### Looking through crystals of space group P3m1 for the right transverse speed of sound

Here the task was to find, among 14 crystals of space group P3m1, a crystal with a transverse speed of sound of 1.4 km/s (tolerance 0.1 km/s). We worked through them one by one with PET-OMat-S calculations in UPET.

Earlier calculations had already given us the mean nearest-neighbour distance of all the candidates. They are listed here.

| candidate | mean nearest-neighbour distance (Å) |
|---|---|
| Al5GaSb3As3 | 2.55 |
| YAuS2 | 2.57 |
| Al4In2AsP5 | 2.42 |
| ZnSnAs2 | 2.55 |
| In2Ni2Bi | 2.68 |
| Cr2WMoN4 | 2.08 |
| HfNbAlN3 | 2.13 |
| Al2NiRh | 2.46 |
| HfWC | 2.19 |
| HfSi3Ge2C2 | 2.13 |
| TiMoSi | 2.53 |
| NbGe2B | 2.30 |
| NbAlC2 | 2.06 |
| MnZn5O6 | 2.01 |

Earlier results for crystals of space group P3m1 showed that those with a larger mean nearest-neighbour distance mostly had a lower transverse speed of sound. We used that to guide the choice. Our first calculation was for HfSi3Ge2C2 and gave a transverse speed of sound of 3.0 km/s. That was too high, so the next crystal had a larger mean nearest-neighbour distance. It was TiMoSi, with 2.53 Å, and it gave 2.2 km/s. Since the result was above the target, we moved to a larger mean nearest-neighbour distance and took In2Ni2Bi (2.68 Å), which gave 1.1 km/s. From the last two results, a straight line gave about 2.64 Å as the mean nearest-neighbour distance to aim for. Among the remaining crystals YAuS2 was closest, at 2.57 Å, and it gave 1.4 km/s. That matched the target of 1.4 km/s, and the search ended after four runs.